This page tracks a search: what strain along [0001] under uniaxial stress brings the band gap of InP (wurtzite) to 0.70 eV, to within 0.01 eV? The calculations use PBE+D3(BJ) in Quantum ESPRESSO. A relaxation with r2SCAN provides the crystal structures for these calculations. The workflow accepts only -1, 0, +1 and +2 % as settings, so the answer has to come from this list.

Starting at +1 %, we obtain 0.57 eV. The value is too low. With only one run we cannot tell the direction, so a second run at −1 % follows and gives 0.71 eV. This meets the target of 0.70 eV within the tolerance, which ends the search after two runs.